# The strain along [1-100] under uniaxial stress required for a set transverse strain in Al2GaAs3 (P3m1)

Exercise: at which strain along [1-100] under uniaxial stress does the transverse strain of Al2GaAs3 (P3m1) reach -0.357 %, within 0.040 %? We answer this with LDA calculations in CP2K. Consider only -1.6, -0.8, +0.8 and +1.6 %, since runs at any other setting are not possible here.

At -1.6 %, the calculation yields 0.396 %.

With the value too high, the next setting is chosen on the side indicated by the fact that a crystal that is stretched in one direction usually shrinks across it. This is +0.8 %, and the result is -0.191 %.

A straight line through the last two runs reaches the target at about +1.48 %. The nearest available setting is +1.6 %, which gives -0.376 %.

This lies within the tolerance, and the search ends.